The net spin moment per atom of TiSiN (I4_1md) should come to 0.205 μB, within 0.005 μB. Calculations in VASP with PBE show at which biaxial strain in the (001) plane this happens. Runs are possible only at -0.8, 0, +0.8 and +1.6 %.

A run at 0 % opens the search with 0.179 μB.

The value lies below the target, and a single point gives no direction. We therefore try -0.8 % and get 0.115 μB.

The last step went the wrong way, so the next run lies on the other side, at +0.8 %. It gives 0.205 μB.

The value falls within the tolerance. No further run is needed.